### Tuning the volume per atom of Co2NiSi6 (P-3m1) through the biaxial strain in the (0001) plane

To find the biaxial strain in the (0001) plane at which Co2NiSi6 (P-3m1) attains a volume per atom of 13.01 Å³, within 0.01 Å³, we performed a series of SevenNet-0 calculations with SevenNet. Since runs are possible only at -3.6, -2.4, -1.2 and 0 %, the answer is restricted to these values.

An initial calculation at -2.4 % yields 12.83 Å³. It is known that stretching a crystal usually gives it more volume. As the current result was too low, this pointed to 0 % as the next setting, and the run there gave 13.01 Å³. This value lies within the tolerance, so the search was complete after two runs.